**In-plane stress of TiSiC2 (P-4m2) as a function of biaxial strain in the (110) plane**

Target: an in-plane stress of −2.41 GPa (tolerance 0.40 GPa) for TiSiC2 (P-4m2), adjusted through the biaxial strain in the (110) plane. Method: rSCAN, VASP. Calculations are available only at -2, -1, +1 and +2 %.

The first run, at +2 %, gives 3.91 GPa. The result is too high. The side of the next step is fixed by the fact that more stretching needs more tensile stress, and the run at +1 % gave 2.03 GPa.

Drawing a straight line through the last two points places the target at about −1.4 %. The run at −1 %, the nearest available setting, gives −2.19 GPa. With this result inside the tolerance, the search is complete. It required three runs.

The runs described above are listed below in the order in which they were performed.

| strain (%) | in-plane stress (GPa) |
|---|---|
| 2 | 3.91 |
| 1 | 2.03 |
| −1 | −2.19 |